The goal was to find, among 12 films with (010) faces that contain selenium, a crystal with an ionisation energy of 6.02 eV, give or take 0.05 eV. Candidates were calculated one by one with PBEsol in VASP.

Previous calculations supplied the starting point, namely the band gap of each candidate, listed here.

```
candidate        crystal structure    film  band gap (eV)
BiSbTe2Se(010)                  Cm   4.3 Å          1.180
ZnCd2SeS2(010)                Imm2  12.2 Å          1.428
Ga2Se3(010)                     Cc  11.7 Å          1.254
Cd4Te2SeS(010)                  Cm   8.8 Å          1.381
NaLiSb2Se4(010)                 Cm   5.7 Å          0.550
Sb2TeSeS(010)               P2_1/m   8.1 Å          1.135
Cd5Te4Se(010)                  R3m   4.5 Å          1.958
CsInSe3(010)                P2_1/c  11.8 Å          1.605
AlAgSeS(010)                    Cc   4.1 Å          2.538
Mg4TeSe3(010)                   Cm  10.8 Å          2.528
OsSbSe(010)                 P2_1/c  12.6 Å          0.200
MgZn3SeS3(010)                  Cm   3.9 Å          3.118
```

For films with (010) faces that contain selenium, earlier results suggested that a larger band gap usually meant a higher ionisation energy, so the search followed that lead.

The search began with NaLiSb2Se4(010), which gave 4.92 eV.

With the result too low, the next pick was Mg4TeSe3(010), whose band gap was larger at 2.528 eV. It gave 6.03 eV.

This crystal met the target, and the search ended there.